## Searching crystals of the NiAs type for a crystal with a target mean nearest-neighbour distance

Among 12 crystals of the NiAs type, I searched for one whose mean nearest-neighbour distance is 2.614 Å to within 0.010 Å. Each candidate was calculated separately with PBEsol in the unnamed plane-wave code. For every candidate, the mean atomic mass was known beforehand. It is listed below.

| candidate | mean atomic mass (u) |
|---|---|
| NbRh | 98 |
| AlP | 29 |
| NiBi | 134 |
| GaAs | 72 |
| SiSn | 73 |
| NbC | 52 |
| NiAs | 67 |
| RhSn | 111 |
| TaSi | 105 |
| AlRh | 65 |
| VP | 41 |
| NiSb | 90 |

Among crystals of the NiAs type, earlier results indicate that a higher mean atomic mass usually comes with a larger mean nearest-neighbour distance. This tells me which candidate to try.

1. I began with NiSb, whose mean nearest-neighbour distance I calculated as 2.564 Å.
2. To bring the value up, I picked TaSi, with a higher mean atomic mass (105 u), and got 2.645 Å.
3. Linear estimate: mean atomic mass of about 99 u. Nearest remaining candidate: NbRh, 98 u. Result: 2.610 Å.

The calculation for NbRh gave 2.610 Å, which meets the target of 2.614 Å. The search took three runs.